# Screening crystals that contain lutetium for a target band gap

The search covers 8 crystals that contain lutetium. For each candidate, VASP 6.6.1 calculates the band gap with PBEsol0. The target is 5.91 eV, with a tolerance of 0.10 eV. The crystal structures were relaxed beforehand with PBE. The search uses the known mean atomic mass of each candidate, given below.

```
candidate         mean atomic mass (u)
LaLu2ScO6 (P3m1)                 62.98
LuGaAg2O4 (C2/m)                 65.55
LuGaAg2O4 (P-1)                  65.55
La6LuYO12 (R-3)                  64.47
Lu2Si2O7 (C2/m)                  47.10
LuGaAg2O4 (P1)                   65.55
La3LuO6 (R-3)                    68.77
LuScO3 (P3m1)                    53.58
```

The choice of candidates is guided by earlier results for crystals that contain lutetium. In these, the band gap is mostly smaller when the mean atomic mass is higher.

The first candidate is LuScO3. Its band gap comes out as 6.06 eV. The target is lower than this result. The next choice is LaLu2ScO6, whose mean atomic mass is higher, at 62.98 u. It gives 5.92 eV. This is the crystal the search was looking for. It was found after two runs.